# A search of crystals that contain tin for a specified longitudinal speed of sound

Which of 16 crystals that contain tin has a longitudinal speed of sound of 6.388 km/s, within 0.100 km/s? We calculated the longitudinal speed of sound with PBEsol in the unnamed code, one candidate at a time. The mean nearest-neighbour distance of each candidate, known from earlier calculations, is listed in the following table.

```
candidate,mean nearest-neighbour distance (Å)
AgSnBi (R-3m),2.823
ThPtSn (half-Heusler),2.917
Zn2SiSnP4 (I-4),2.317
SnPbSeS (R3m),2.915
NiAgSn2 (P-3m1),2.621
SiSn2N4 (P2_1/m),1.861
SnTe (rock salt),3.144
BeAg2SnS4 (I-4),2.245
Sn2TeSe (R-3m),3.025
GeSn2N4 (P2_1/m),1.923
Ni3CuSn2 (P6/mmm),2.546
Ge3Sn2C (Imm2),2.227
InAuPd2Sn (P3m1),2.676
Si7Sn5 (P3m1),2.508
Si3Ge6SnPb2 (P31m),2.512
Ba2ZrSnO6 (P4/mmm),2.237
```

For crystals that contain tin, earlier results indicate that the longitudinal speed of sound is mostly lower where the mean nearest-neighbour distance is larger. The search made use of this relation.

The search started with Zn2SiSnP4, whose longitudinal speed of sound comes out as 5.933 km/s.

As the result falls short of the target, we turned to a crystal with a smaller mean nearest-neighbour distance, namely Ge3Sn2C (2.227 Å), which yields 4.548 km/s.

The outcome for Ge3Sn2C does not follow the rule of thumb, suggesting that the mean nearest-neighbour distance accounts for only part of the variation. With the value below the target, the search moved to SiSn2N4, a crystal with a smaller mean nearest-neighbour distance (1.861 Å), which gives 6.328 km/s.

As this value matches the target within the tolerance, the search ends with this crystal, after three runs in total.